### Finding the strain along [001] under uniaxial stress at which TiNb2WO8 (Cm) reaches a target transverse strain

We sought the strain along [001] under uniaxial stress at which the transverse strain of TiNb2WO8 (Cm) reaches −0.21 %, within 0.04 %, using r2SCAN calculations in the unnamed code. Only the settings -1.5, -0.75, +0.75 and +1.5 % are accessible in the present set of runs.

A first calculation at −1.5 % results in 0.50 %. At this stage the result was too high. It is known that a crystal that is stretched in one direction usually shrinks across it, so +0.75 % was chosen next, giving −0.14 %. Continuing beyond the previous setting to +1.5 % gives −0.23 %. Since this result is within the tolerance, no further runs were needed. In total, the search took three runs.